Searching crystals of space group I-4 for a wanted effective electron mass

There are 9 crystals of space group I-4 to choose from. We look for one with an effective electron mass of 2.36 mₑ, within 0.02 mₑ. The effective electron mass is calculated with r2SCAN in the unnamed code, one candidate at a time.

Previous calculations provide the band gap for all candidates. They are listed in the following table.

| candidate | band gap (eV) |
|---|---|
| CaCdSn2P4 | 1.12 |
| ZnSnPbSe4 | 0.86 |
| ZnAlGaSe4 | 2.54 |
| GaAgSnS4 | 1.87 |
| ZrHfSiGeO8 | 4.75 |
| LiAgB2Te4 | 1.71 |
| ZnCuAgGeS4 | 0.73 |
| Zn2SiGeAs4 | 0.99 |
| Li2BeSnS4 | 3.04 |

Earlier data on crystals of space group I-4 help here. In these, the effective electron mass is mostly larger where the band gap is larger. This tells us which candidate to try.

1. We start with GaAgSnS4. The result is 0.25 mₑ.
2. The result is below the target. The next candidate should have a larger band gap. We take ZrHfSiGeO8, whose band gap is 4.75 eV. It gives 2.35 mₑ.

The value agrees with 2.36 mₑ within the tolerance. So this crystal is the one we wanted.